# Locating a target maximum atomic spin moment among crystals that contain platinum

Among 11 crystals that contain platinum, the one with a maximum atomic spin moment of 4.2 μB, within 0.2 μB, was sought. The maximum atomic spin moment was calculated for one candidate at a time at the PBE+U level with VASP 6.6.1. Values of the volume per atom are available from earlier calculations for all candidates and are collected in the following table.

| candidate | structure | volume per atom (Å³) |
|---|---|---|
| Gd4Ni2PtC5 | C2/m | 15.9 |
| MnFePtO4 | Imma | 12.3 |
| EuPtGe2 | Immm | 21.2 |
| Gd2In6Cd2Pt | P4/mmm | 24.3 |
| Gd3Al2Pt4Ge2 | Cmcm | 20.4 |
| NaFePtO3 | Fddd | 11.8 |
| Nb2V2Pt4O13 | Imm2 | 16.2 |
| Gd3InAu2Pt | Pnma | 23.9 |
| EuGa6Fe2Pt4 | Immm | 16.4 |
| V2NiPtO6 | Pbam | 11.0 |
| MgCoPtO4 | Imma | 11.3 |

For crystals that contain platinum, earlier results indicate that the maximum atomic spin moment is mostly larger when the volume per atom is larger. This relation was applied in selecting the candidates. For EuGa6Fe2Pt4, the first candidate, the maximum atomic spin moment was calculated as 6.7 μB. As the value was too high, V2NiPtO6 was taken next because of its smaller volume per atom of 11.0 Å³. A value of 1.8 μB was obtained. According to a linear estimate, the target corresponded to a volume per atom of about 13.6 Å³. The next candidate was MnFePtO4 (12.3 Å³), which gave 4.5 μB. Fitting a straight line to the last two results pointed to a volume per atom of about 12.2 Å³. Next was NaFePtO3, with 11.8 Å³, the nearest available. Result: 4.2 μB. Since this result lies within the tolerance, the search was concluded with this crystal.